Which of 9 crystals that contain tungsten has a density of 14.18 g/cm³, within 0.30 g/cm³? The density is calculated for one candidate at a time with PBE in VASP.

The table below lists the mean atomic masses of the candidates, which are already known.

```
candidate         structure  mean atomic mass (u)
PtW5Te               P4/nmm                   177
Cd7W                  Fm-3m                   121
ZnW3             Cu3Au type                   154
LiW               CsCl type                    95
WC                   P6_3mc                    98
W2C             cubic Laves                   127
MgWSe3     cubic perovskite                    89
W3Si2                 Pm-3m                   122
W2S            antifluorite                   133
```

For crystals that contain tungsten, previous results link the two properties. A higher mean atomic mass usually comes with a higher density. This guides the choice. The search starts with W3Si2. The result is 11.31 g/cm³. This is too low, so a crystal with a higher mean atomic mass comes next. It is ZnW3, with a mean atomic mass of 154 u, and it gives 16.45 g/cm³. A straight line through the last two results puts the target at a mean atomic mass of about 140 u. Among the remaining candidates, W2S comes nearest with 133 u, and it gives 14.11 g/cm³. With this result the target is met within the tolerance. This crystal is the answer, and the search took three runs.